Among 10 crystals that contain zirconium, we seek one whose Young's modulus is 122.81 GPa within 8.00 GPa, calculating candidates one by one with PET-MAD-S 1.6 in UPET 0.3.1. The following table collects the formation energy of each candidate from earlier calculations.

```
candidate   structure  formation energy (eV/atom)
Zr5NbN6          C2/m                      -1.833
Zr3HfC3N         Amm2                      -1.349
Zr4HfN5          R-3m                      -1.968
ZrNb3Si4           Pm                      -0.742
Zr3HfTiN5        Imm2                      -1.945
Zr2HfTiSi8         Cm                      -0.593
ZrWMoN3        Cmc2_1                      -0.800
ZrPtSi2        Pmn2_1                      -0.758
ZrTaB2           R-3m                      -0.547
ZrSi3Ge4           Cm                       0.005
```

Earlier results for crystals that contain zirconium show that those with a higher formation energy mostly have a lower Young's modulus, and this guides the choice of candidates. The search opens with Zr5NbN6, at 293.62 GPa. The value is too high, which points to a higher formation energy. The next candidate, ZrTaB2 at -0.547 eV/atom, gives 291.74 GPa. This is too high, so a crystal with a higher formation energy is next: ZrSi3Ge4, with 0.005 eV/atom. It gives 122.02 GPa. This crystal is the one sought, which ends the search after three runs.